### Searching crystals that contain gallium for a given minimum direct gap

Question: which of 10 crystals that contain gallium has a minimum direct gap of 1.541 eV, within 0.040 eV? Minimum direct gap was calculated one candidate at a time with PBEsol+D3(BJ) in SIESTA. For reference, here is the volume per atom of every candidate, taken from earlier calculations:

| candidate | structure | volume per atom (Å³) |
|---|---|---|
| AlGa3P4 | I-42m | 20.0 |
| Ga3As2P | P3m1 | 21.6 |
| Ga5As2P3 | I-4m2 | 20.9 |
| Ga2AsP | R3m | 21.2 |
| Ga2SeS | Cm | 22.0 |
| GaN | zinc blende | 11.3 |
| Al4GaAs3P2 | I-4m2 | 21.7 |
| GaCuTe2 | I-42d | 26.3 |
| AlGa2As3 | P3m1 | 22.5 |
| GaSb | wurtzite | 28.1 |

In crystals that contain gallium, the volume per atom and minimum direct gap have mostly moved in opposite directions in earlier results: a larger volume per atom, a smaller minimum direct gap. That is used to pick the next candidate.

I started with Ga2SeS. Result: 1.153 eV. The result is too low. AlGa3P4, whose volume per atom is 20.0 Å³ and so smaller, gives 1.520 eV. That is close enough to 1.541 eV to be within the tolerance, so this crystal is the one sought.